The search concerns 8 crystals of space group Immm. The aim is to find one with an effective electron mass of 0.363 mₑ ± 0.010 mₑ, calculating the candidates one at a time with r2SCAN in VASP. The crystal structures were relaxed beforehand with PBEsol. The table lists the band gap of each candidate, taken from earlier calculations.

| candidate | band gap (eV) |
|---|---|
| Na9SbP2 | 1.2 |
| ZrSi2SnO8 | 3.2 |
| Hf2GeSnO8 | 2.7 |
| Si3SnO8 | 4.4 |
| SiSn3O8 | 2.1 |
| Na9Sb2P | 1.2 |
| Hf2TiSnO8 | 2.4 |
| SiGeSn2O8 | 2.2 |

For crystals of space group Immm, earlier results indicate that the effective electron mass is mostly larger where the band gap is larger. This serves as a guide. For the first candidate, Na9Sb2P, the calculated effective electron mass is 0.118 mₑ. This is too low, so a crystal with a larger band gap is next: SiGeSn2O8, with 2.2 eV. It gives 0.255 mₑ. A straight line through the two most recent points reaches the target at a band gap of roughly 3.0 eV. The nearest candidate left is ZrSi2SnO8, at 3.2 eV, and its result is 0.384 mₑ. Joining the last two results by a straight line gives a band gap of about 3.0 eV for the target. Hf2GeSnO8, whose band gap is 2.7 eV, is the nearest remaining choice and gives 0.361 mₑ. This is the crystal sought. The search ends after four runs.